## Screening crystals of space group R3m that contain nitrogen by Fermi velocity

This search runs through 8 crystals of space group R3m that contain nitrogen one by one. It stops at a Fermi velocity of 4.3 ×10⁵ m/s, within 0.1 ×10⁵ m/s. All calculations use rSCAN in VASP 6.6.1. Structure relaxation used a different method: PBE.

For every candidate, the mean atomic mass is already known:

```
candidate  mean atomic mass (u)
TaNbCN                    74.97
B2SbN                     39.35
HfNbCN                    74.35
BSbN2                     40.15
HfVCN                     63.86
ZrNbCN                    52.54
TiNbCN                    41.70
HfTiCN                    63.09
```

The choice is guided by earlier results for crystals of space group R3m that contain nitrogen. There, a higher mean atomic mass usually means a higher Fermi velocity.

The first candidate is ZrNbCN. Its Fermi velocity comes out at 6.7 ×10⁵ m/s. The result is too high. Next is B2SbN, with a lower mean atomic mass (39.35 u). It gives 4.3 ×10⁵ m/s. This crystal meets the target of 4.3 ×10⁵ m/s. The search stops.